The target is a band gap of 2.209 eV, within 0.200 eV, among 10 crystals of space group R32. Each candidate is calculated in turn with PBEsol, using FLEUR. Relaxed structures served as input, obtained beforehand with PBE.

Below, the candidates appear with their mean atomic mass, which is known in advance.

```
candidate  mean atomic mass (u)
Ni3S2                      48.0
AlInO3                     38.0
LiMgOs2O6                  50.8
LaScAl2O6                  33.4
TaNb2N3                    68.1
Ru11Mo                    100.6
CaZrS3                     45.5
YScO3                      36.4
W2MoC3                     83.3
ScAlO3                     24.0
```

In earlier results for crystals of space group R32, crystals whose mean atomic mass is higher mostly had a smaller band gap. The search follows this rule within the family.

1. For CaZrS3, the first candidate, the calculation gives 1.423 eV.
2. With the result too low, YScO3 is chosen for its lower mean atomic mass of 36.4 u. It returns 4.287 eV.
3. Since the result exceeds the target, AlInO3 follows, its mean atomic mass being higher at 38.0 u. The result is 2.242 eV.

This is the crystal the search was looking for, found after three runs.